For Zn2BeTeSe2 (P3m1), at which thickness of a film with (11-20) faces does the ionisation energy come to 6.00 eV within 0.01 eV? This is settled by r2SCAN+D3(BJ) calculations in the unnamed plane-wave code. For reference, the available settings are 4, 6, 8 and 9.9 Å, and no others.

We begin at 9.9 Å, which gives 5.80 eV. As the opening run used the end-most setting and the result was too low, the search can only go one way from here. 8 Å gave 5.85 eV. That step helped but fell short, and the next run goes on to 4 Å. Result: 6.00 eV. That is near enough to 6.00 eV. Search finished after three runs.